## GeSeS (Pc): setting the volume per atom by share of Ge replaced by Sn

The question is which share of Ge replaced by Sn brings the volume per atom of GeSeS (Pc) to 26.933 Å³, within 0.100 Å³. Calculations with rev-vdW-DF2 in VASP answer it. Runs are possible only at 0, 25, 50, 75 and 100 %.

The search starts at 100 %. The result is 28.915 Å³.

The first setting lay at the edge of the range. The resulting value was too high. The search could only continue in one direction. It continued with 75 %. The value there is 28.464 Å³.

Right direction, too small a step. The next setting is 25 %. It yields 26.940 Å³.

The result lies within the tolerance. No further runs are needed.

Run log, in order of execution:

```
share replaced (%)  volume per atom (Å³)
100                               28.915
75                                28.464
25                                26.940
```